For AlN (rock salt), we search for the strain along [111] under uniaxial stress that gives a maximum zone-centre phonon frequency without LO shift of 475.2 cm⁻¹ within 2.0 cm⁻¹. The runs use PBE+D3 in VASP. Calculations are available only at -1, 0, +1 and +2 %.

The search begins at +2 %, with a result of 443.5 cm⁻¹. The search began at an end of the available settings. That result falls short of the target. The next candidate is 0 %, on the only side left. It yields 463.9 cm⁻¹. A linear estimate from the last two runs gives about −1.1 %. We run at −1 %, the closest setting, and obtain 475.1 cm⁻¹. The target is reached within the tolerance. In total, three runs were made.